**Setting the band gap of Al3GaP4 (Cm) by strain along [010] under uniaxial stress**

Using GPAW at the HSE06@PBE level, we searched for the strain along [010] under uniaxial stress giving Al3GaP4 (Cm) a band gap of 1.982 eV, within 0.020 eV. Before the calculations, the structures were relaxed using PBEsol. The settings open to us are limited to 0, +1.2, +2.4 and +3.6 %.

The run at 0 % comes out at 2.381 eV.

Starting from an extreme setting gave a value above the target. That leaves only the settings on one side, and +1.2 % comes next, at 2.317 eV.

Right direction, not far enough: the run at +2.4 % yields 2.142 eV.

Drawing a straight line through the last two results suggests about +3.5 %. The nearest setting we can use is +3.6 %, giving 1.974 eV.

That meets the tolerance, and the search finishes after four runs.

For reference, the table below gives every run in the order it was made.

| strain (%) | band gap (eV) |
|---|---|
| 0 | 2.381 |
| 1.2 | 2.317 |
| 2.4 | 2.142 |
| 3.6 | 1.974 |